# Finding the biaxial strain in the (100) plane at which YScInN3 (I4mm) reaches a target volume per atom

The volume per atom of YScInN3 (I4mm) should come to 12.42 Å³, within 0.04 Å³. Calculations in the unnamed code with PBEsol show at which biaxial strain in the (100) plane this happens. Runs are possible only at -2, -1, 0, +1 and +2 %.

The first try uses +2 % and yields 13.14 Å³.
Because stretching a crystal usually gives it more volume, a value that is too high calls for a step toward +1 %. That run yields 12.95 Å³.
The linear estimate from the last two runs is about -1.8 %. We run at -2 %, the closest available setting, and get 12.41 Å³.
This lies within the tolerance, so the search ends after three runs.